**Which of the crystals of three elements has the wanted formation energy**

The question is which of 8 crystals of three elements reaches a formation energy of -2.403 eV/atom within 0.090 eV/atom. Each candidate gets its own PBE+U calculation in VASP 6.6.1.

The volume per atom of each candidate is known from earlier calculations:

| candidate | volume per atom (Å³) |
|---|---|
| Ca3EuBi16 (Imm2) | 32.25 |
| MgV2O4 (I4_1/a) | 11.23 |
| Gd2Ge6Sn (C2/m) | 22.79 |
| Rb2V4O9 (P4_2/m) | 16.99 |
| Na2V6O13 (C2/m) | 11.77 |
| Gd2MnGa8 (P4/mmm) | 19.08 |
| AlNi2F9 (P-3m1) | 13.13 |
| MnCu5O4 (Aea2) | 12.94 |

In earlier results for crystals of three elements, the volume per atom and the formation energy mostly rise together, with a larger volume per atom usually meaning a higher formation energy. This guides my choice.

Starting with Gd2Ge6Sn, I obtain a formation energy of -0.281 eV/atom. The result is too high. Next is MgV2O4, whose volume per atom is smaller at 11.23 Å³, and it gives -2.727 eV/atom. The last two results define a straight line that reaches the target at a volume per atom of about 12.76 Å³. Of the candidates not yet calculated, MnCu5O4 (12.94 Å³) is closest, and its result is -0.822 eV/atom. Drawing a straight line through the two most recent results, the target corresponds to a volume per atom of roughly 11.52 Å³. Of the candidates left, Na2V6O13 (11.77 Å³) is nearest, and its result is -2.411 eV/atom. I stopped here, since this crystal fits the target of -2.403 eV/atom.